Among 14 crystals that contain hafnium, we look for one with a maximum zone-centre phonon frequency without LO shift of 424 cm⁻¹, within 20 cm⁻¹, calculating the maximum zone-centre phonon frequency without LO shift with LDA in SIESTA 5.4.2 for one candidate at a time. Earlier calculations give the mean nearest-neighbour distance for every candidate, as summarised in the following table.

\begin{tabular}{lrr}
\hline
candidate & structure & mean nearest-neighbour distance (Å) \\
\hline
HfO2 & CdI2 type & 2.0724 \\
HfNb3 & P-6m2 & 2.8743 \\
HfTiS4 & P-3m1 & 2.4544 \\
HfSnSO & P3m1 & 2.4584 \\
ZrHf3O8 & P-42m & 2.0524 \\
ZrHfSe2S2 & P-3m1 & 2.5894 \\
HfH2 & fluorite & 2.0095 \\
CaHfN2 & R-3m & 2.2651 \\
HfPtS4 & P2/m & 2.4286 \\
HfMo2 & cubic Laves & 2.7836 \\
Sr2HfSnO6 & I4/m & 2.1447 \\
HfSi & rock salt & 2.6247 \\
HfC & zinc blende & 2.1456 \\
Hf3AlC & Pm-3m & 2.3734 \\
\hline
\end{tabular}

In earlier results for crystals that contain hafnium, candidates with a larger mean nearest-neighbour distance mostly had a lower maximum zone-centre phonon frequency without LO shift, so we let the mean nearest-neighbour distance steer the search.

For CaHfN2, the first candidate, we obtain 639 cm⁻¹.

The value lies above the target, so we move to HfSnSO, whose larger mean nearest-neighbour distance of 2.4584 Å should help. It gives 436 cm⁻¹.

The result falls within the tolerance, so this is the crystal the search was after.